You wanted to know which of the 8 crystals that contain beryllium has a transverse speed of sound of 3.2 km/s, within 0.1 km/s. Since the transverse speed of sound has to be calculated for one candidate at a time, I ran them one after another with MACE-MPA-0 in MACE. Below is a table of the candidates with their mean atomic mass, known in advance.

```
candidate      structure  mean atomic mass (u)
Be2GeSnBi4           I-4                   131
Zn3Be3Te2Se3S       P31m                    62
Be4InAu3              R3                    93
Zn2BeHgS4           P3m1                    59
Be3HgO4            I-42m                    36
ZnBeCdSe3           P3m1                    71
ZnBePb2As4         I-42m                    99
MgBe4Au3              R3                    81
```

The choice was guided by earlier results for crystals that contain beryllium, where those with a higher mean atomic mass mostly have a lower transverse speed of sound. The search began with Be2GeSnBi4, at 1.3 km/s. To bring the value up, the next candidate needed a lower mean atomic mass, so I took Be3HgO4 (36 u), which gave 3.2 km/s. That makes this crystal the one being looked for, and the search stops here.